Screening of crystals of space group P3m1 for a specified effective hole mass

We require a crystal, from 8 crystals of space group P3m1, whose effective hole mass is 0.45 mₑ (tolerance 0.01 mₑ). Each candidate is calculated in turn with VASP 6.6.1 at the PBE+rVV10L level. The geometries used here are those obtained from an earlier relaxation with PBE+D3(BJ).

Earlier calculations give the following values of band gap for the candidates.

```
candidate  band gap (eV)
Ga3InSe4            0.50
LiPO2               1.50
GaIn3Se3S           0.40
Ga4TeSe3            0.45
WMoTe2Se2           0.59
SiPbN2              0.82
Al4Se3S             1.10
LiAsO2              1.76
```

The selection draws on earlier results for crystals of space group P3m1, in which a larger band gap has mostly been accompanied by a larger effective hole mass.

First candidate: GaIn3Se3S, giving an effective hole mass of 0.14 mₑ. The value falls short of the target. We therefore moved to SiPbN2, whose band gap is larger at 0.82 eV, and obtained 0.43 mₑ. This is below the target, so a crystal with a larger band gap was chosen next: Al4Se3S, whose band gap is 1.10 eV. It gives 0.45 mₑ. That matches the target of 0.45 mₑ, so this is the crystal being looked for.